This section seeks the biaxial strain in the (001) plane at which W5Mo2 (Fmmm) attains a volume per atom of 15.8 Å³, to within 0.1 Å³, using PBE as implemented in VASP. Calculations are available only at -3, -1.5, 0, +1.5 and +3 %, so the answer can be given only in terms of these settings.

The search begins at 0 %, where the calculation yields 16.1 Å³.
The present value is too high. Given that stretching a crystal usually gives it more volume, the appropriate step is towards -3 %, and the run at that setting returned 15.5 Å³.
A straight line through the last two runs reaches the target at about -1.5 %. The nearest available setting is -1.5 %, which gives 15.8 Å³.
This lies within the tolerance of the target, and the search therefore ends here.